This entry records a search for the biaxial strain in the (0001) plane at which Al3As2P (P3m1) has a band gap of 1.29 eV, to within 0.01 eV. All runs use PBEsol in Quantum ESPRESSO. Calculations could be carried out only at the following settings: -0.5, 0, +0.5 and +1 %.

At 0 %, the result was 1.25 eV. The value falls short of the target, and one run alone does not indicate the direction. A second run at +0.5 % gave 1.29 eV. The target is thus met within the tolerance, and the search concludes.